The aim is to find which of 14 crystals of space group P-3m1 has a Young's modulus of 277.67 GPa, to within 9.00 GPa. The Young's modulus is calculated for one candidate at a time with PET-OMat-S in UPET. Previously calculated values of the mean nearest-neighbour distance are as follows for each candidate.

```
candidate	mean nearest-neighbour distance (Å)
Hf4Al2CN	2.43
Fe2N3	1.70
HfTi2N3	2.17
AlCu2Ag	2.62
BaSn2	3.18
Ni7IrSi4	2.34
Co3Pd2	2.52
LuScMn2O6	1.99
CoIr2Si6	2.38
MnCo2RuPb2	2.67
FeHgSb2	2.69
Ta2Nb	2.84
HfPdTe4	2.80
W5Te8	2.73
```

Earlier results for crystals of space group P-3m1 show that those with a larger mean nearest-neighbour distance mostly have a lower Young's modulus, which guides the choice of candidate.

The first calculation, for BaSn2, gives a Young's modulus of 41.25 GPa. Since this lies below the target, the next candidate is Ni7IrSi4, with a smaller mean nearest-neighbour distance of 2.34 Å. It gives 177.24 GPa. On a linear estimate, the target corresponds to a mean nearest-neighbour distance near 1.72 Å. Among the remaining crystals Fe2N3 is closest, at 1.70 Å, and its result is 271.47 GPa. This crystal is therefore the one that was looked for, and no further candidates need checking.